**Tuning the band gap of Al5C3N (P6_3/mmc) by strain along [0001] under uniaxial stress**

This section determines the strain along [0001] under uniaxial stress at which the band gap of Al5C3N (P6_3/mmc) reaches 2.992 eV, within 0.004 eV. The answer is obtained from PBE0@PBE calculations in GPAW. The crystal structures had been relaxed beforehand with PBEsol. The available runs are restricted to the settings -2, -1, 0, +1 and +2 %.

A first calculation at -1 % gives 3.078 eV. As the value is too high and its dependence on the setting is not yet known, the next run is placed at 0 %. It gives 3.062 eV. Moving further in the same direction, to +2 %, gives 2.992 eV, since the previous step was insufficient. With this result the target of 2.992 eV is met within the tolerance, and the search ends.